We want to know at which biaxial strain in the (001) plane the volume per atom of GaInTeS (Pm) comes to 31.48 Å³, allowing 0.04 Å³ either way. MACE-MPA-0 calculations in MACE will tell us. You can only run the calculation at the following settings: 0, +0.8, +1.6 and +2.4 %.

The calculation at 0 % comes out at 30.98 Å³. So far the value is too low. Since stretching a crystal usually gives it more volume, the next run uses +1.6 %, which gives 31.46 Å³. That meets the target of 31.48 Å³ within the tolerance, and the search ends.